## Finding a given electronic permittivity among crystals of space group I-42m

We look for an electronic permittivity of 5.12, within 0.10, among 13 crystals of space group I-42m. Each candidate gets its own PBEsol calculation in the unnamed code.

The minimum direct gap of every candidate has been calculated before. These values appear in the table.

```
candidate	minimum direct gap (eV)
KMg2GaS4	2.60
Rb3NbO8	2.97
ZrHf3O8	4.39
Na3VO4	4.09
MgCu2SiS4	1.64
LiMg2GaS4	3.14
K3NbO8	2.93
Na3NbO8	2.75
KScHf2O6	3.29
Mg2AlCuSe4	1.37
Cs3NbO8	3.03
TiSn3O8	2.06
BaNa2SiSe4	2.18
```

Earlier work on crystals of space group I-42m links minimum direct gap to electronic permittivity. A larger minimum direct gap mostly comes with a lower electronic permittivity. The choice of candidates follows this.

First comes Mg2AlCuSe4. The calculated electronic permittivity is 6.32. Above target. We move to a larger minimum direct gap and calculate TiSn3O8, at 2.06 eV. This gives 5.76. The last two results, joined by a straight line, suggest a minimum direct gap of about 2.85 eV. Next is K3NbO8, whose minimum direct gap of 2.93 eV comes nearest. It gives 2.81. A straight line through the two latest results hits the target at a minimum direct gap of roughly 2.25 eV. The best match left is BaNa2SiSe4 with 2.18 eV. Its value is 5.12. Its result meets the target of 5.12. This crystal is the answer.